For CoIrSi2 (P2_1), the volume per atom depends on biaxial strain in the (001) plane. Which value gives 11.95 Å³, within 0.01 Å³? PBEsol calculations in VASP 6.6.1 decide. Each run must use one of the listed settings. These are -0.5, 0, +0.5 and +1 %.

The search begins at 0 %, with a result of 12.00 Å³.

We know that stretching a crystal usually gives it more volume. The current value is too high. This points to -0.5 % as the next setting. The result is 11.95 Å³. The result matches 11.95 Å³ within the tolerance. We stop here.